At what pressure does the lattice parameter a of Cd4TeSeS2 (Pm) reach 7.0019 Å, within 0.0040 Å? To be settled by PET-OMAD-S calculations in UPET 0.3.1. Only 0, 0.5, 1, 1.5 and 2 GPa can be run, and nothing else is available.

First run at 2 GPa: 6.9486 Å. The result is too low, and pressure usually shortens the lattice parameters. Moved to 1 GPa accordingly, which gives 6.9845 Å. The last two runs, joined by a straight line, meet the target at roughly 0.52 GPa. Using 0.5 GPa, the nearest available, gives 7.0038 Å. Inside the tolerance, so search finished. Total: three runs.

Each of the runs above appears in the following table, in chronological order.

| pressure (GPa) | a (Å) |
|---|---|
| 2 | 6.9486 |
| 1 | 6.9845 |
| 0.5 | 7.0038 |